One candidate at a time, PBE calculations in Quantum ESPRESSO give the ionisation energy of 13 films that contain caesium, until one reaches 8.1 eV within 0.2 eV.

Known from earlier work, the band gap of each candidate is shown below.

| candidate | crystal structure | film | band gap (eV) |
|---|---|---|---|
| CsH(110) | CsCl type | 5.4 Å | 2.138 |
| CsLiTeO4(100) | I-4 | 9.1 Å | 2.703 |
| Cs2O(11-20) | R-3m | 12.8 Å | 0.563 |
| CsKBr2(11-20) | R-3m | 7.4 Å | 3.527 |
| Cs4RbF5(010) | C2/m | 4.3 Å | 4.420 |
| Cs2CuAgO2(010) | C2/m | 5.9 Å | 0.914 |
| Cs6IClO2(11-20) | P-6m2 | 8.1 Å | 1.405 |
| CsPbI3(010) | Pnma | 7.3 Å | 2.754 |
| CsKO(11-20) | – | 8 Å, K at the surface | 0.438 |
| CsK3Cl4(11-20) | R-3m | 9.2 Å | 4.292 |
| CsTlI2(10-10) | P-3m1 | 18.0 Å | 2.857 |
| CsRbGeF6(110) | F-43m | 6.4 Å | 5.990 |
| CsAu(110) | CsCl type | 15.5 Å | 1.295 |

Within films that contain caesium, earlier results link a larger band gap to a higher ionisation energy in most cases. This points the search to the next candidate.

For CsKBr2(11-20), calculated first, the result is 5.2 eV. This is too low, so a crystal with a larger band gap is next: CsRbGeF6(110), with 5.990 eV. It gives 8.0 eV. That settles the search: this crystal is the one wanted.